Selection of a crystal by ionisation energy from films with (11-20) faces

This search runs through 12 films with (11-20) faces one at a time, calculating the ionisation energy with PBE in Quantum ESPRESSO, until one gives 5.0 eV within 0.1 eV. Known values of the band gap, from previous calculations, for all candidates:

```
candidate           crystal structure                    film  band gap (eV)
RbClO3(11-20)                     R3m                   9.1 Å          5.103
Al3GaPN3(11-20)                  P3m1                   8.3 Å          0.651
GaP(11-20)                       R-3m                   3.9 Å          0.716
HgAs2O6(11-20)                  P-31m                   9.9 Å          1.662
Mg2Sn2BiAs3(11-20)                  –  9 Å, Bi at the surface          0.347
MgZrO3(11-20)                     R3c                   8.0 Å          3.660
YInP2(11-20)                     R-3m                   4.0 Å          1.121
Zn4CdTe2S3(11-20)                 R3m                   8.3 Å          1.690
Al4AsP3(11-20)                    R3m                   5.9 Å          0.381
AlGa2InAs4(11-20)                 R3m                   4.1 Å          1.688
Mg2PCl(11-20)                    P3m1                   7.9 Å          1.533
ZnBe3Te2S2(11-20)                 R3m                   9.6 Å          1.792
```

The search is guided by earlier results for films with (11-20) faces, in which a larger band gap mostly came with a higher ionisation energy. The search starts with ZnBe3Te2S2(11-20), which gives 5.4 eV. The result exceeds the target. Next comes YInP2(11-20), whose band gap is smaller at 1.121 eV. Result: 4.8 eV. The last two results define a straight line that reaches the target at a band gap of about 1.345 eV. The next candidate, Mg2PCl(11-20) (1.533 eV), gives 5.0 eV. This matches 5.0 eV within the tolerance. The search ends here.